The target is a change in volume per atom of -4.23 % for La2AlRuO6 (P4/mmm), to within 0.20 %. The setting varied is pressure, and each run uses PET-OMat-S in UPET 0.3.1. Of all possible settings, only 3, 6, 9 and 12 GPa are covered by calculations.

The first run, at 12 GPa, gives -5.53 %. Too low a value at the very first setting, which lies at one end of the range, leaves settings on one side only. Of these, 9 GPa is tried next and gives -4.31 %. That result meets the target of -4.23 % within the tolerance, so no further runs are needed.